Among 11 crystals of four elements, a crystal with a volume per atom of 25.35 Å³, within 0.50 Å³, is sought. The candidates are calculated individually with MACE-MPA-0 in MACE.

Each candidate is listed below together with its known mean atomic mass.

| candidate | mean atomic mass (u) |
|---|---|
| NaLiIr2O6 (R3) | 51.0 |
| La2TiBiO6 (P4/mmm) | 63.1 |
| Zn2CuAuSi2 (F222) | 74.6 |
| GaIn3Sb3P (Cm) | 101.3 |
| Mg2BiSb3O12 (Cmm2) | 45.3 |
| La2HgSnO6 (P4/mmm) | 69.3 |
| Mn5Co3NiPt (P4mm) | 70.5 |
| Ca2NbRuO6 (P4/mmm) | 37.0 |
| Ga2In4Sb3As3 (Amm2) | 99.1 |
| Na3Ta2NbO9 (P-3m1) | 44.5 |
| Li2ScTaCo4 (R-3m) | 59.4 |

In earlier results for crystals of four elements, the mean atomic mass and the volume per atom mostly rise together, so that a higher mean atomic mass tends to accompany a larger volume per atom. This informs the choice of candidate.

The first result, for Mn5Co3NiPt, is 12.72 Å³. Since the value falls short of the target, the next candidate has a higher mean atomic mass. This is Ga2In4Sb3As3 (99.1 u), which yields 25.39 Å³. Since the value is sufficiently close to the target of 25.35 Å³, this is the crystal that was being looked for. The search required two runs.